## Finding a crystal with a wanted density among crystals of space group P3m1

In this example, the question is which of 12 crystals of space group P3m1 has a density of 7.002 g/cm³, within 0.200 g/cm³. We calculate the density for one candidate at a time, using PBE+D3(BJ) in GPAW. As a starting point, the known mean atomic mass of every candidate is listed in the table below.

| candidate | mean atomic mass (u) |
|---|---|
| NbW2MoS8 | 68 |
| BiSbS2 | 99 |
| ZnGeN2 | 42 |
| Mo2Se3S | 77 |
| Hf4TeSe6S | 112 |
| Ga4In4Se7S | 83 |
| Al3Ga5Te8 | 91 |
| Y5AsTe3Se3 | 95 |
| PtMoTeSe3 | 109 |
| GeSnSeS3 | 61 |
| Bi8PSe3 | 162 |
| MgCd2SeS2 | 65 |

For crystals of space group P3m1, earlier results show a common pattern: when the mean atomic mass is higher, the density is mostly higher as well. Let's use that to pick candidates.

The first candidate is Al3Ga5Te8, and its density comes out as 5.018 g/cm³. That falls short, so the next candidate is PtMoTeSe3, with a higher mean atomic mass of 109 u. Its result is 8.686 g/cm³. Next, we draw a straight line through the last two results. It meets the target near a mean atomic mass of 101 u, so we take BiSbS2, the closest remaining candidate at 99 u, and get 6.403 g/cm³. After three runs, it is time to take stock. The rule behind the search, together with the results we have, places the wanted mean atomic mass between 99 u and 109 u. No candidate that is still untried lies in that range. Of everything computed, BiSbS2 came nearest, at 6.403 g/cm³.